### Searching films that contain lithium for a target electron affinity

This search goes through 11 films that contain lithium to find one with an electron affinity of 3.20 eV within 0.08 eV. Candidates are calculated one by one using HSE06 in VASP 6.6.1. We did not relax the structures with the same method. They had already been relaxed with PBEsol.

Earlier calculations give the band gap for each of the candidates, as listed below.

| candidate | crystal structure | film | band gap (eV) |
|---|---|---|---|
| CaLiGaAs2(11-20) | P3m1 | 8.3 Å | 1.304 |
| LiAlS2(11-20) | R3m | 11.3 Å | 3.223 |
| LiBr(10-10) | wurtzite | 14.3 Å | 6.125 |
| NaLi9O5(311) | – | 14 Å, Na at the surface | 2.390 |
| Li2BrCl(11-20) | P3m1 | 16.0 Å | 6.483 |
| Li2Se(111) | antifluorite | 10.3 Å | 4.017 |
| Li4NF(001) | I4_1/a | 7.4 Å | 1.563 |
| Na3LiS4(11-20) | P-6m2 | 10.8 Å | 2.273 |
| Na2LiBi(10-10) | – | 9 Å, Li at the surface | 0.325 |
| Li3P(10-10) | P6_3/mmc | 10.9 Å | 0.873 |
| Li3Mg4AgN4(101) | – | 12 Å, Ag at the surface | 0.997 |

Within films that contain lithium, earlier results link the two properties. Crystals with a larger band gap mostly have a smaller electron affinity, and we pick the next candidate with this in mind.

First we calculate Li2BrCl(11-20) and get 1.57 eV. That is too low, so we move to a crystal with a smaller band gap: NaLi9O5(311), at 2.390 eV. It gives 1.09 eV. The result for NaLi9O5(311) breaks the rule of thumb, a reminder that the band gap is not the only factor. The search continues. Since the result is too low, the next candidate should have a smaller band gap. We take Na2LiBi(10-10) (0.325 eV) and get 3.29 eV. Fitting a straight line to the last two results gives a band gap of about 0.409 eV. The best match left is Li3P(10-10) (0.873 eV), which comes out at 3.23 eV. With this result, the crystal we were after has been found.